## Volume per atom of Zn2CdHg3O6 (P3m1) as a function of pressure

At which pressure does the volume per atom of Zn2CdHg3O6 (P3m1) reach 13.9 Å³, within 0.1 Å³? We answer this with PET-MAD-S 1.6 calculations in UPET 0.3.1. The accessible settings are restricted to 0, 3, 6, 9 and 12 GPa.

The first run, at 0 GPa, gives 15.1 Å³.

The value is too high. Since pressure lowers the volume per atom, the next setting is 3 GPa, which gives 14.7 Å³.

The linear estimate is about 9.0 GPa. Its nearest available setting, 9 GPa, returns 13.9 Å³.

The result lies within tolerance, so the search stops after three runs.